Suppose we need a formation energy of -1.175 eV/atom, within 0.100 eV/atom, and have 12 crystals of space group C2/m to choose from. Using r2SCAN+D3(BJ) in the unnamed plane-wave code, we calculate the formation energy of one candidate after another. The table below lists the volume per atom of every candidate, taken from earlier calculations.

```
candidate   volume per atom (Å³)
CaMgH4O4                   9.183
Si3GeO8                    8.093
Bi4Sb2Te9                 34.455
ZrZnO3                    13.199
SbS2                      23.207
H4C9N2O                    9.570
MgCdH4O4                   8.794
Al2GaAg3O6                11.194
SbBr3O                    25.223
Hf2TiSe4S2                23.239
Ga2Se5                    24.917
MgBi2O6                   13.457
```

Earlier results for crystals of space group C2/m show that those with a larger volume per atom mostly have a higher formation energy. We use this to guide the choice.

The calculation for SbS2, the first candidate, gives -0.315 eV/atom. Too high. We pick a crystal with a smaller volume per atom, MgBi2O6 (13.457 Å³), and get -1.236 eV/atom. That matches -1.175 eV/atom closely enough, and we have found our crystal.